One at a time, 14 crystals of four elements are examined with HSE06 in VASP to find a crystal whose minimum direct gap comes to 5.536 eV, within 0.200 eV. The atomic positions and cell shapes come from a prior relaxation at the PBEsol level. The table below gives the known mean atomic mass of every candidate.

```
candidate,mean atomic mass (u)
LaScAl2O6 (Imm2),33
LaTaPb2O6 (I4/m),83
Na3As2PI2 (Fmm2),63
Al3GaSb3P (Cm),68
NaAgI2O6 (Pc),48
Mg4TiSiO8 (P3m1),22
AlInHgTe4 (I-4),122
GaCd2AgTe4 (I-42m),114
ScGa2InN4 (Pm),44
BaTi2PbO6 (P4mm),54
Sc2GaIn3N6 (Cm),49
KAg2AsO4 (I-42m),49
Zn3Be3Se5S (P3m1),54
Cs2AgSbCl6 (Fm-3m),71
```

Earlier results for crystals of four elements show that those with a higher mean atomic mass mostly have a smaller minimum direct gap, and this guides the choice among the candidates.

The first calculation, for LaTaPb2O6, yields 2.959 eV. The result falls short of the target, and the search turns to a lower mean atomic mass. The choice is LaScAl2O6, at 33 u, which yields 5.501 eV. The result identifies this crystal as the one sought, which concludes the search.